At what biaxial strain in the (001) plane does the density of Ti2W2Te6SeS (Pm) come to 7.54 g/cm³, within 0.01 g/cm³? Calculations with rev-vdW-DF2 in VASP will settle this. We should keep in mind that runs can only be made at the following settings: -0.75, 0, +0.75 and +1.5 %.

The first run, at +0.75 %, gives 7.39 g/cm³.

The value so far is too low. Since stretching a crystal usually lowers its density, the next setting should lie on the side this indicates, and so we take 0 %, which gives 7.46 g/cm³.

A straight line through the last two runs reaches the target at about -0.86 %. The nearest available setting is -0.75 %, and it gives 7.54 g/cm³.

This result is within the tolerance, so the search is finished.